This search concerns 8 crystals of space group R-3m that contain carbon, of which one with a density within 0.20 g/cm³ of 10.38 g/cm³ is to be found. Each candidate is evaluated separately in GPAW with PBE.

Known values of the mean atomic mass for all candidates are given in the following table.

```json
[
  {"candidate": "ZrHfC2", "mean atomic mass (u)": 73.43},
  {"candidate": "HfTiC2", "mean atomic mass (u)": 62.59},
  {"candidate": "HfNbC2", "mean atomic mass (u)": 73.85},
  {"candidate": "ScVC2", "mean atomic mass (u)": 29.98},
  {"candidate": "NbWC2", "mean atomic mass (u)": 75.19},
  {"candidate": "HfMoC2", "mean atomic mass (u)": 74.62},
  {"candidate": "TiWC2", "mean atomic mass (u)": 63.93},
  {"candidate": "B13C2", "mean atomic mass (u)": 10.97}
]
```

For crystals of space group R-3m that contain carbon, earlier results indicate that the density is mostly higher where the mean atomic mass is higher. The candidates are chosen on this basis.

1. The search begins with HfMoC2, giving 10.90 g/cm³.
2. To bring the value down, the search moved to a lower mean atomic mass: ZrHfC2, with 73.43 u, gave 9.52 g/cm³.
3. As the last result is too low, HfNbC2, with a higher mean atomic mass (73.85 u), was calculated next and gave 10.34 g/cm³.

With this result inside the tolerance, the search among the crystals was concluded after three runs.